For Al7NiPt2Ru4 (P4mm), the pressure is varied until the volume per atom reaches 12.784 Å³ within 0.030 Å³. All runs use PBEsol in VASP. Runs are available only at the following settings: 0, 4, 8 and 12 GPa.

The first run, at 0 GPa, gives 13.257 Å³. It is known that pressure lowers the volume per atom. As the value so far is too high, 8 GPa is the appropriate next setting. It yields 12.795 Å³. That lies within the tolerance, which ends the search.